**The minimum direct gap of Zn2CdHgS4 (P3m1) as a function of biaxial strain in the (0001) plane**

The aim is to find the biaxial strain in the (0001) plane that brings the minimum direct gap of Zn2CdHgS4 (P3m1) to 1.592 eV within 0.004 eV, using HSE06@PBE calculations performed in GPAW. Geometries were taken from a prior relaxation with r2SCAN. The available runs are restricted to the settings -2, -1, 0, +1 and +2 %.

A first calculation at 0 % gives 1.654 eV. The value is too high, but one run alone does not indicate the direction of change, so a second run follows at +2 %, giving 1.676 eV. The last step moved away from the target, so the next run is at −1 %, on the other side. It gives 1.628 eV. The last step moved in the right direction but not far enough. The next run, at −2 %, goes further and gives 1.592 eV. The result agrees with the target of 1.592 eV within the tolerance, so no further run is needed.